## Pressure required for a given lattice parameter c of SnPbTeSe (P4/mmm)

The aim is to find the pressure at which SnPbTeSe (P4/mmm) has a lattice parameter c of 6.1846 Å, within 0.0080 Å. The lattice parameter c is calculated with PBEsol in VASP. The available settings are restricted to 0, 1, 2, 3 and 4 GPa.

A first calculation at 0 GPa gives 6.1993 Å. 2 GPa is chosen next because the value so far is too high and pressure usually shortens the lattice parameters. It gives 6.1237 Å. Between 0 GPa and 2 GPa the value crosses the target. At 1 GPa the result is 6.1600 Å. The search stops here without success. 6.1846 Å falls between the results for 0 GPa and 1 GPa, which are adjacent settings, and neither comes within the tolerance. The nearest value, 6.1993 Å, belongs to 0 GPa. Interpolating linearly gives about 0.4 GPa for the target.